Screening crystals of four elements for a chosen mean nearest-neighbour distance

Target: a mean nearest-neighbour distance of 2.2920 Å (tolerance 0.0200 Å) among 13 crystals of four elements. I run PET-OMat-S in UPET on one candidate after another. The mean atomic mass of each candidate, known before the search:

```
candidate   structure  mean atomic mass (u)
CsRbCd2F6       Fm-3m                 55.72
ZnCdSeS            Cm                 72.21
CdAu2GeTe4      I-42m                136.17
MgAl2GeC         P3m1                 32.58
ZnCdSeS          Pmm2                 72.21
Fe4CoNiPt2       Amm2                 91.40
La2CuIrSb4      P-4m2                127.58
Hf6FeTeS          P-6                142.94
Al3CoNiRh        P4mm                 50.25
Si5Ge2SnC4       P3m1                 37.70
HfCoNiRu        F-43m                 99.30
Ta2VRu2N5       P-6m2                 68.50
ZrHfAl3C4       P-6m2                 44.30
```

Among crystals of four elements, a higher mean atomic mass has mostly gone with a larger mean nearest-neighbour distance in earlier results, so I let the mean atomic mass guide my choice. For ZnCdSeS (Pmm2), the first candidate, the mean nearest-neighbour distance is 2.4653 Å. Since the value is too high, I pick Al3CoNiRh, whose mean atomic mass is lower at 50.25 u. Result: 2.5083 Å. Against the rule of thumb, Al3CoNiRh takes me further from the target. The mean atomic mass alone does not decide it, and I go on. Since the value is too high, I pick MgAl2GeC, whose mean atomic mass is lower at 32.58 u. Result: 2.2950 Å. That is the one. I stop here.